The task is to find the share of Te replaced by Se at which Li2AlGaTe4 (Pc) has a volume per atom of 29.415 Å³, within 0.300 Å³, using PBEsol in GPAW 26.7.0. Calculations are available only at 0, 37.5, 50, 75 and 100 %.

The search starts at 100 %, which gives 23.191 Å³. Too low at the end of the range: the first run leaves only one side to search. Running 75 % next gives 24.638 Å³. Continuing in the same direction, a run at 37.5 % gives 26.919 Å³. The target is still further on, so 0 % comes next. It gives 29.523 Å³. That is close enough to 29.415 Å³. The search needed four runs in all.